For AuPdSn8 (C222), the biaxial strain in the (001) plane is sought at which the volume per atom equals 25.697 Å³ within a tolerance of 0.060 Å³. The calculations use PBE in GPAW. At settings other than -2, -1, 0, +1 and +2 %, no runs could be done.

The search begins at 0 %, where the result is 25.436 Å³. The current result is too low, and stretching a crystal usually gives it more volume. This fixes the side on which the next setting is chosen. At +2 % the calculation gives 25.984 Å³. Drawing a straight line through the two most recent results gives an estimate of about +1.0 %. At the nearest available setting, +1 %, the value is 25.704 Å³. With this value the tolerance is met, and the search is complete.